Exercise: at which strain along [0001] under uniaxial stress does the volume per atom of ZnS (wurtzite) reach 20.154 Å³, within 0.008 Å³? We answer this with calculations using PBE in VASP. Calculations are available only at -0.5, 0, +0.5 and +1 %.

We start at 0 %. The result is 20.202 Å³. The value so far is too high. We know that stretching a crystal usually gives it more volume. So the next setting is -0.5 %, on the side this points to. It gives 20.150 Å³. This value is close enough to the target of 20.154 Å³. The search stops here. Between the runs, interpolation puts the exact value of 20.154 Å³ at about -0.462 %.